**Protocol: finding a chosen minimum direct gap within a set of crystals of space group R3m**

Out of 11 crystals of space group R3m we seek one whose minimum direct gap is 3.94 eV to within 0.10 eV, computing the minimum direct gap for one candidate at a time with LDA in Quantum ESPRESSO. The geometries come from a prior relaxation with r2SCAN, a method other than the one used for the properties.

As a guide, the mean atomic mass of each candidate, already known, is listed in the following table.

```
candidate    mean atomic mass (u)
RbGeI3                        108
Al4As3P                        45
NaGeI3                         95
Al7Sb2As2P3                    48
AlGaIn2P4                      56
KGeI3                          98
B5Sb2P3                        39
InSiP                          58
GaInN2                         53
AlBN2                          16
KNbO3                          36
```

Earlier results for crystals of space group R3m show that those with a higher mean atomic mass mostly have a smaller minimum direct gap. This guides the choice of the next candidate.

Candidate 1 is NaGeI3, giving 1.05 eV.

The value is too low, so the search turns to a lower mean atomic mass: AlBN2, at 16 u, gives 3.95 eV.

This crystal is the one that was looked for, so the search ends here.